Target: a band gap of 8.08 eV for Al2O3 (R-3), tolerance 0.04 eV. Variable: biaxial strain in the (0001) plane. Calculations: HSE06 in VASP 6.6.1. The crystal structures were relaxed beforehand with a different method, PBE. Runs are available only at the following settings: -4.5, -3, -1.5 and 0 %.

Starting at 0 %, the calculation gives 7.50 eV.

The first run used an end setting of the range and the result was too low. Only settings on one side remain. The next run uses -3 %, which gives 8.06 eV.

This is within tolerance of the target, and the search ends.